We searched for the pressure that gave Cu5Ir (R-3m) a lattice parameter c of 14.51 Å, within 0.01 Å. The calculations used PBEsol in GPAW. The answer had to come from runs at 0, 1.5, 3 and 6 GPa. Those were the only settings allowed.

The first run was at 3 GPa. It gave 14.45 Å. The current value was too low. The next step followed from the fact that pressure usually shortens the lattice parameters. We chose 1.5 GPa. It gave 14.50 Å. That fell within the tolerance. No further run was needed.